For CoNiRuSi6 (P3m1), the pressure is sought at which the mean nearest-neighbour distance comes to 2.316 Å (within 0.001 Å). Calculations with PBE in VASP 6.6.1 were used for this. Calculations can be carried out at 0, 1.5, 3 and 4.5 GPa only.

Starting at 0 GPa, the result is 2.338 Å. The value so far is too high. Since pressure usually brings the atoms closer together, the next run uses 3 GPa, which gives 2.323 Å. The linear estimate based on the last two points is about 4.4 GPa. Since 4.5 GPa is the nearest setting that can be used, it was run next and yields 2.316 Å. With this, the tolerance is satisfied and the search was stopped.